# Which of the crystals of four elements has the wanted density

The target is a density of 8.305 g/cm³, within 0.200 g/cm³. There are 10 crystals of four elements to choose from. Each is calculated in turn with rev-vdW-DF2 in VASP.

The candidates and their known mean atomic masses are listed below.

| candidate | structure | mean atomic mass (u) |
|---|---|---|
| WMoTe2Se2 | Pm | 115.49 |
| Sc2GeTe2S2 | R3m | 68.84 |
| HfMoTe2Se2 | P2/m | 114.60 |
| TaMo3Se3S5 | P3m1 | 72.17 |
| MnBePCl | Cm | 32.59 |
| GaBPN | Pmm2 | 31.38 |
| Pb4Te2SeS | Pm | 149.38 |
| VWTe2Se2 | P-6m2 | 107.99 |
| ZrHfSeS3 | P3m1 | 74.14 |
| Ta3Ge2Sn3C4 | P3m1 | 91.02 |

Earlier results for crystals of four elements show a trend. Those with a higher mean atomic mass mostly have a higher density. We use this to guide the choice. We start with TaMo3Se3S5, which gives 6.254 g/cm³. This is under the target. Next is VWTe2Se2, with a higher mean atomic mass of 107.99 u. The result is 7.967 g/cm³. A straight line through the last two results puts the target at a mean atomic mass of about 115.06 u. Of the candidates left, WMoTe2Se2 comes nearest, with 115.49 u. It gives 8.193 g/cm³. This matches the target of 8.305 g/cm³. The search stops with this crystal.